The aim is to find the biaxial strain in the (001) plane at which W5Si6Ge4 (Cm) has a volume per atom of 14.58 Å³, to within 0.04 Å³. Calculations use MACE-MPA-0 in MACE. Calculations can be done at -2, -1, 0, +1 and +2 % only.

At 0 %, the first run gives 14.20 Å³. The last result is too low, and stretching a crystal usually gives it more volume. The next setting is +2 %. It yields 14.61 Å³. That is close enough to 14.58 Å³. No further runs are needed. For exactly 14.58 Å³, interpolation between runs gives a setting of about +1.85 %.